**Search among crystals of space group Pa-3 for a target longitudinal speed of sound**

Which of 10 crystals of space group Pa-3 has a longitudinal speed of sound of 5.125 km/s, within 0.100 km/s? The longitudinal speed of sound is calculated with PET-OMAD-S in UPET, one candidate at a time. The table lists the mean nearest-neighbour distance of every candidate, taken from earlier calculations.

| candidate | mean nearest-neighbour distance (Å) |
|---|---|
| FeSe2 | 2.3560 |
| NiP2 | 2.2113 |
| InAs | 2.6252 |
| CuSe2 | 2.4195 |
| RuSe2 | 2.4589 |
| OsSe2 | 2.4646 |
| RhTe2 | 2.6603 |
| RuTe2 | 2.6462 |
| SnO2 | 2.0871 |
| AuSb2 | 2.7662 |

The search is guided by earlier results for crystals of space group Pa-3, in which a larger mean nearest-neighbour distance mostly came with a lower longitudinal speed of sound.

Run 1: RhTe2, with a longitudinal speed of sound of 4.367 km/s. The value is too low. The candidate RuSe2 has a smaller mean nearest-neighbour distance, 2.4589 Å, and its result is 5.787 km/s. By a linear estimate, the target corresponds to a mean nearest-neighbour distance of about 2.5528 Å. Among the remaining crystals, InAs at 2.6252 Å is closest. It gives 3.749 km/s. Linear estimate from the last two results: a mean nearest-neighbour distance of about 2.5129 Å. The closest remaining candidate is OsSe2, at 2.4646 Å. Result: 5.126 km/s. This matches 5.125 km/s within the tolerance. The search ends here.